The question was which of 11 crystals of four elements had a bulk modulus of 184 GPa, within 6 GPa. We calculated the bulk modulus one candidate at a time, with SevenNet-0 in SevenNet 0.13.0.

From earlier calculations we already had the volume per atom of each candidate, listed below.

| candidate | volume per atom (Å³) |
|---|---|
| CoPt3Si3Ge (Pm) | 14.8 |
| AlNi12Si2Ge (I4/mmm) | 11.0 |
| Zr2TiSiO8 (I-4) | 10.6 |
| CdSiCS (P3m1) | 16.0 |
| Ba6SnPbO2 (Fm-3m) | 34.0 |
| CoNiMoSi6 (P3m1) | 13.9 |
| Al3CoNi3Pt (Pm) | 12.2 |
| TiMoCN (Cm) | 10.9 |
| Ga2Cu2Se3S (I4/mmm) | 18.2 |
| Zn2Hg2Te3Se (Pmm2) | 31.5 |
| BaCaHf2O6 (Fm-3m) | 14.3 |

Earlier work on crystals of four elements had shown that a larger volume per atom mostly meant a lower bulk modulus, so we chose accordingly.

Our first calculation was for CoPt3Si3Ge and gave a bulk modulus of 164 GPa.

To bring the value up, the next pick had a smaller volume per atom. It was Al3CoNi3Pt, whose volume per atom was 12.2 Å³, and the result was 170 GPa.

Since the result was below the target, we moved to a smaller volume per atom and took TiMoCN (10.9 Å³), which gave 237 GPa.

Since the result was above the target, we moved to a larger volume per atom and took AlNi12Si2Ge (11.0 Å³), which gave 181 GPa.

That result met the target, and we were done after four runs.